Search over thickness of a hydrogen-capped film with (001) faces for a target electron affinity in SiGe2 (C2/c)

This entry tracks a search over thickness of a hydrogen-capped film with (001) faces for SiGe2 (C2/c). The target is an electron affinity of 3.68 eV within 0.01 eV, and each run uses PBEsol in GPAW 26.7.0. We can run at 6.5, 9.7, 12.9 and 16.2 Å, with nothing in between.

First run at 12.9 Å: 3.72 eV. That is too high, and one run does not show which way to move, so a second run goes at 16.2 Å. It gives 3.74 eV. The last step moved away from the target, so the search turns to 9.7 Å on the opposite side, with 3.68 eV. Close enough to 3.68 eV. Done after three runs.